For MgZnBrN (R3m), the pressure is sought at which the minimum direct gap equals 2.532 eV within a tolerance of 0.006 eV. The minimum direct gap is calculated with HSE06@PBE using GPAW 26.7.0. The crystal structures had been relaxed with r2SCAN+D3(BJ) beforehand. Calculations are available only at 0, 0.5, 1 and 1.5 GPa.

Starting at 0 GPa, the calculation gives 2.495 eV. A value that is too low at the very edge of the range leaves only one direction open. Accordingly, 1 GPa is tried next, with a result of 2.573 eV. The last two results, joined by a straight line, point to about 0.47 GPa. The nearest available setting is used, at 0.5 GPa, and gives 2.535 eV. The result meets the target of 2.532 eV within the tolerance, so the search stops after three runs.